The question is which of 15 crystals that contain cobalt has a density of states near the Fermi level of 0.186 states/eV per atom, within 0.020 states/eV per atom. The density of states near the Fermi level is calculated with PBE in CP2K 2026.2, for one candidate at a time. The table below lists the mean nearest-neighbour distance of each candidate. These values come from earlier calculations.

| candidate | structure | mean nearest-neighbour distance (Å) |
|---|---|---|
| CoNiSiGe | Pmm2 | 2.38 |
| Co2PtGe6 | Immm | 2.49 |
| CoNi2IrGe4 | Pm | 2.39 |
| HfGa5Co | P4/mmm | 2.58 |
| Co2Rh | CdI2 type | 2.52 |
| Co2NiSi6 | P-3m1 | 2.30 |
| Al2CoCu2 | R3m | 2.52 |
| NbCo2Cu | P4/mmm | 2.55 |
| CoPtSi4 | R-3m | 2.34 |
| CoIr2Si6 | P-3m1 | 2.38 |
| Zn4CoCu2Au | Pmmm | 2.62 |
| CoIrSiGe | Pmm2 | 2.41 |
| NbAlCo2 | P4/mmm | 2.53 |
| Ti3CoSi3Ge | Pm | 2.46 |
| Co3RuSi2Ge2 | Cm | 2.37 |

For crystals that contain cobalt, a larger mean nearest-neighbour distance mostly goes with a higher density of states near the Fermi level. The search uses this as a guide.

CoNi2IrGe4 is the first candidate. Its density of states near the Fermi level is 0.339 states/eV per atom.

This lies above the target. A crystal with a smaller mean nearest-neighbour distance is tried next: CoPtSi4, at 2.34 Å. The result is 0.197 states/eV per atom.

This crystal fits. Two runs were made in all.